Selecting one of the films that contain boron by its net spin moment per atom

Which of 14 films that contain boron has a net spin moment per atom of 0.95 μB, within 0.02 μB? Candidates are calculated one at a time with PBEsol in Quantum ESPRESSO 7.5. The density of states near the Fermi level of each candidate is known from earlier calculations. The values are listed below.

| candidate | crystal structure | film | DOS within 0.2 eV of the Fermi level (states/eV per atom) |
|---|---|---|---|
| FeCoMoB4(001) | – | 12 Å, Fe at the surface | 0.4 |
| Fe5B3P2(001) | – | 7 Å, P at the surface | 0.6 |
| MnB(001) | Pnma | 6.1 Å | 0.8 |
| Cr2Mo5B14(11-20) | – | 11 Å, Cr at the surface | 0.5 |
| CrB2(11-20) | P6/mmm | 4.4 Å | 0.5 |
| FeCoNi2B2(110) | Fmm2 | 5.4 Å | 0.9 |
| Co3B(001) | Pnma | 6.5 Å | 1.2 |
| MnFeB2(010) | Pmc2_1 | 4.0 Å | 0.8 |
| MnCoB2(100) | Pmn2_1 | 4.5 Å | 0.5 |
| Ga2Fe5B3(001) | – | 7 Å, Ga at the surface | 0.7 |
| FeB(110) | I4_1/amd | 5.1 Å | 0.7 |
| Mn2AlB2(100) | Cmmm | 7.2 Å | 0.6 |
| CoNiB(110) | Fmmm | 7.1 Å | 1.0 |
| Fe2MoB4(001) | Immm | 12.5 Å | 0.5 |

Among films that contain boron, a higher density of states near the Fermi level mostly goes with a larger net spin moment per atom. This is known from earlier results. We use it to choose the next candidate.

Candidate 1 is FeCoMoB4(001). Its net spin moment per atom is 0.21 μB. The result is below the target. A higher density of states near the Fermi level is chosen next: CoNiB(110), with 1.0 states/eV per atom, which gives 0.35 μB. This result is too low, so the next candidate should have a higher density of states near the Fermi level. It is Co3B(001), with a density of states near the Fermi level of 1.2 states/eV per atom, and gives 0.94 μB. The result agrees with the target of 0.95 μB within the tolerance. This crystal is the one looked for.